## Adjusting share of Nb replaced by Ta to reach a target lattice parameter c for NbP (I4_1md)

At which share of Nb replaced by Ta does the lattice parameter c of NbP (I4_1md) come to 11.2724 Å within 0.0005 Å? This was determined from a series of PET-OMAD-S calculations performed with UPET 0.3.1. Runs are available at 0, 25, 50, 75 and 100 % and at no other settings.

Starting at 25 %, we obtain 11.2804 Å. This is too high, and since a single run does not indicate which direction to take, a second run was performed at 75 %. It gives 11.2709 Å.

The results at 25 % and 75 % enclose the target. A run at the intermediate setting 50 % gives 11.2736 Å. Although the target of 11.2724 Å is bracketed by the results for the adjacent settings 50 % and 75 %, both lie outside the tolerance. Of the two, 50 % gives the closer value, 11.2736 Å. Linear interpolation suggests that the target would be reached at roughly 61 %.